Search over biaxial strain in the (0001) plane for a chosen in-plane stress of Al2AsP (R3m)

Search over biaxial strain in the (0001) plane for Al2AsP (R3m): the in-plane stress should come to -2.11 GPa within 0.40 GPa. Calculations: GFN1-xTB, tblite. Calculations can be done at -3, -1.5, +1.5 and +3 % only.

Initial setting +3 % gives 3.84 GPa. The value so far is too high. Since more stretching needs more tensile stress, the next setting is +1.5 %, which gives 2.05 GPa. On a straight line through the last two runs, the target falls at about -2.0 %. The run at -1.5 %, closest to that, gives -2.34 GPa. That is near enough to -2.11 GPa, so the search ends after three runs.

Runs, in the order made:

| strain (%) | in-plane stress (GPa) |
|---|---|
| 3 | 3.84 |
| 1.5 | 2.05 |
| -1.5 | -2.34 |